The task is to find the biaxial strain in the (11-20) plane at which the mean nearest-neighbour distance of Co3Sn2S2 (R-3m) reaches 2.286 Å, within 0.002 Å. PET-OMat-S calculations in UPET provide the answer. The setup permits calculations at -3, -2, -1 and 0 % and at no other settings.

The search begins at 0 %, which gives 2.311 Å. The current result is too high, and stretching a crystal usually moves its atoms apart. The search therefore tries −2 % next and obtains 2.290 Å. We need to go further in the same direction and run −3 %, which returns 2.279 Å. The search ends without a match. Settings −3 % and −2 % are neighbours and bracket the target of 2.286 Å, yet both results fall outside the tolerance. Setting −2 % comes closest with 2.290 Å. Linear interpolation between the two places the target at about −2.4 %.